Substitution energy among point defects in crystals that contain cobalt

The target is a substitution energy of 1.343 eV, within 0.090 eV, among 12 point defects in crystals that contain cobalt. Each candidate is calculated in turn with PBEsol, using Quantum ESPRESSO.

From earlier calculations, the change in volume per atom of every candidate is already known:

| candidate | crystal structure | defect | change in volume (%) |
|---|---|---|---|
| Nb4CoP | P4/mcc | As-doped, cell of 24 atoms | 1.22 |
| FeCo | CsCl type | Au-doped, cell of 32 atoms | 2.11 |
| Co2NiSi6 | P-3m1 | Zn-doped, cell of 36 atoms | 1.58 |
| TaCo2Ru | P4/mmm | Pd-doped, cell of 32 atoms | 0.16 |
| Co9S8 | Fm-3m | P-doped, cell of 34 atoms | -0.07 |
| CaCo2As2 | I4/mmm | Cu-doped, cell of 25 atoms | 0.74 |
| Ti3CoCuRu | P4mm | Sc-doped, cell of 24 atoms | 1.08 |
| Ti3Co3Si2Ge | P-6 | Sb-doped, cell of 27 atoms | 2.68 |
| Zr4Co7Si6 | Im-3m | Cu-doped, cell of 34 atoms | 1.30 |
| NbCo2 | cubic Laves | Au-doped, cell of 24 atoms | 2.83 |
| La2MnCoSi2 | P-4m2 | Y-doped, cell of 24 atoms | -1.33 |
| Hf4Co7Ge6 | Im-3m | Zn-doped, cell of 34 atoms | 1.96 |

Earlier results for point defects in crystals that contain cobalt show that those with a larger change in volume per atom mostly have a higher substitution energy. This guides the choice among the candidates.

Sc-doped Ti3CoCuRu comes first. Its substitution energy is 0.165 eV. With the result too low, Sb-doped Ti3Co3Si2Ge is chosen for its larger change in volume per atom of 2.68 %. It returns 1.605 eV. The last two points, taken on a straight line, suggest a change in volume per atom of about 2.39 %. The best remaining match is Au-doped FeCo, with 2.11 %, and its result is 1.309 eV. This is the crystal the search was looking for, found after three runs.